Using PBEsol in GPAW 26.7.0, we searched for the thickness of a hydrogen-capped film with (001) faces giving a minimum direct gap of 0.649 eV for Si (diamond), to within 0.050 eV. The search was limited to the settings for which runs were possible, namely 5.4, 10.9, 16.3 and 21.7 Å.

We started at 10.9 Å, which gave 1.080 eV.

The value was above the target, and the direction was not yet known, so we tried 16.3 Å next. This gave 0.801 eV.

The previous step fell short, so 21.7 Å, further along, came next. It gave 0.683 eV.

This was within the tolerance, and the search ended after three runs.

For reference, the table gives every run in the order it was made.

| thickness (Å) | minimum direct gap (eV) |
|---|---|
| 10.9 | 1.080 |
| 16.3 | 0.801 |
| 21.7 | 0.683 |